Among 10 crystals of four elements, a crystal is sought with a longitudinal speed of sound of 5.51 km/s, within a tolerance of 0.10 km/s. The longitudinal speed of sound of each candidate is calculated in turn with PET-OMAD-S, using UPET 0.3.1. The volume per atom of each candidate is known from earlier calculations and is listed below.

| candidate | structure | volume per atom (Å³) |
|---|---|---|
| Al3Ga2AsP4 | R3m | 20.8 |
| Mg2Zn2CdS5 | I-4m2 | 21.6 |
| Ag2AsPN4 | I-4 | 11.8 |
| Li2TiWO6 | R3 | 9.9 |
| GaCu2BTe4 | I-4 | 24.1 |
| Hf2TiNbN4 | R3m | 10.6 |
| Nb3VFe4Sb4 | P-43m | 16.7 |
| Cs2AuPBr6 | P4/mmm | 30.5 |
| AlGaSbP | I-4m2 | 24.2 |
| GaAuPdSb | P3m1 | 19.5 |

For crystals of four elements, earlier results suggest that a larger volume per atom usually accompanies a lower longitudinal speed of sound, and the candidates are chosen with this in mind.

For GaCu2BTe4, the first candidate, the calculation yields 4.08 km/s. This result is too low, so a crystal with a smaller volume per atom is taken next: Nb3VFe4Sb4, with a volume per atom of 16.7 Å³. It gives 5.53 km/s. This crystal thus satisfies the criterion, and the search ends here.